We search 13 films with (11-20) faces for a surface energy of 1.09 J/m², within 0.08 J/m². Each candidate is calculated in turn with MACE-MPA-0 in MACE. Earlier calculations give the mean nearest-neighbour distance for each candidate. These values are listed below.

```
candidate           crystal structure   film  mean nearest-neighbour distance (Å)
YScO3(11-20)                     P3m1  3.5 Å                                2.031
Pb3Se2S(11-20)                  P-3m1  6.4 Å                                2.930
GaIn2SbAs2(11-20)                P3m1  6.6 Å                                2.594
HfMoC(11-20)                     P3m1  6.3 Å                                2.095
Co2NiPd(11-20)                   R-3m  3.8 Å                                2.388
Tl3ICl2(11-20)                  P-6m2  4.6 Å                                3.063
Al3Ga2Sb4As(11-20)                R3m  4.3 Å                                2.589
InBP2(11-20)                     P3m1  3.6 Å                                2.046
HgPbS2(11-20)                     R3m  8.2 Å                                2.582
Ga2SbAs(11-20)                    R3m  4.2 Å                                2.500
CoNiAs2(11-20)                  P-3m1  7.2 Å                                2.329
TiSiC2(11-20)                     R3m  8.0 Å                                1.883
Li2Si(11-20)                     R-3m  6.5 Å                                2.480
```

Earlier data on films with (11-20) faces show a trend. A larger mean nearest-neighbour distance mostly comes with a lower surface energy.

The first candidate is TiSiC2(11-20). Its surface energy comes out at 1.90 J/m². The value is above the target, so we pick a larger mean nearest-neighbour distance. CoNiAs2(11-20) has 2.329 Å and gives 1.06 J/m². This is the crystal sought. The search ends after two runs.